For Cd2TeS (P3m1), we look for the share of S replaced by Se that gives a lattice parameter a of 4.381 Å, accepting a deviation of 0.005 Å. The runs are done with UPET at the PET-MAD-S 1.6 level. The runs can only be carried out at the following settings: 0, 25, 50, 75 and 100 %.

At 100 %, the first calculation gives 4.485 Å.

The first run used a setting at one end of the available range, and its result came out too high. Only settings on one side are left to try, so the next run uses 50 %. It gives 4.437 Å.

The last change helped but did not go far enough. Going on to 25 % gives 4.408 Å.

Drawing a straight line through the last two results, we expect the target near 2 %. The closest setting we can use is 0 %. It gives 4.381 Å.

The target is reached within the tolerance after four runs, and the search is complete.